Calculations with r2SCAN in VASP 6.6.1 were used to find the biaxial strain in the (0001) plane at which CdHgTeS (P3m1) has a volume per atom of 30.67 Å³, within 0.06 Å³. The calculations are limited to -0.8, 0, +0.8 and +1.6 %.

The starting point was 0 %, which gave 30.56 Å³.

So far the result is too low. It is known that stretching a crystal usually gives it more volume. The search therefore moves to +0.8 %. There the value is 30.86 Å³. No available setting meets the tolerance. The results for 0 % and +0.8 %, two adjacent settings, lie on either side of 30.67 Å³. The better of these is 0 %, giving 30.56 Å³. Interpolating linearly between them, the target would be reached at about +0.29 %.